The aim is to find the biaxial strain in the (001) plane that brings the volume per atom of Na3AgO (Pm-3m) to 18.92 Å³ within 0.04 Å³, using PBEsol calculations performed in Quantum ESPRESSO. The available runs are restricted to the settings -2.4, -1.6, -0.8 and 0 %.

The initial run is made at 0 % and gives 19.51 Å³. It is known that stretching a crystal usually gives it more volume. With the present value too high, the appropriate next setting is -0.8 %, and it gives 19.28 Å³. A straight line through the last two runs reaches the target at about -2.05 %. The nearest available setting is -2.4 %, which gives 18.83 Å³. Because the target falls between the results for -2.4 % and -0.8 %, the calculation is repeated at -1.6 %, between them, giving 19.05 Å³. No setting meets the tolerance. The target of 18.92 Å³ lies between the results for the neighbouring settings -2.4 % and -1.6 %, but neither is close enough. The nearer of the two is -2.4 %, with 18.83 Å³. Linear interpolation between the two results reaches the target at about -2.07 %.

All calculations are collected in the following table, in order of execution.

| strain (%) | volume per atom (Å³) |
|---|---|
| 0 | 19.51 |
| -0.8 | 19.28 |
| -2.4 | 18.83 |
| -1.6 | 19.05 |